# Matching a desired mean nearest-neighbour distance across crystals of three elements

The question here is which of 17 crystals of three elements has a mean nearest-neighbour distance of 1.89 Å, within 0.03 Å, with the mean nearest-neighbour distance calculated for one candidate at a time at the WC level in Quantum ESPRESSO.

The mean atomic mass of every candidate is already known and is listed in the following table.

```
candidate         structure  mean atomic mass (u)
ZrSiC2               P6_3mc                    36
ScSn3As4              Pm-3m                    88
HfTiSi               P4/nmm                    85
CuScO2             P6_3/mmc                    35
Sc3GaO                Pm-3m                    44
TiSnO3     cubic perovskite                    43
TaNbP2                 Imm2                    84
Al2CoCu             Heusler                    44
Al2InAs3               P3m1                    66
NbWC2                 P-6m2                    75
CrAlFe2             Heusler                    48
MgSnN2                  R3m                    43
Hg3PbTe4              P-43m                   165
LiBiO3                 R-3c                    53
AlInO3     cubic perovskite                    38
WMoC2                 P-6m2                    76
TaVC2                   P-6                    64
```

Among crystals of three elements, earlier results indicate that a higher mean atomic mass mostly goes together with a larger mean nearest-neighbour distance, which served as a guide in selecting the next candidate.

1. The first calculation, for ScSn3As4, returns 2.83 Å.
2. As the result exceeds the target, the search turns to a crystal with a lower mean atomic mass, namely CuScO2 (35 u), and obtains 1.89 Å.

As this result meets the target within the tolerance, this crystal is the one being looked for, and the search was complete after two runs.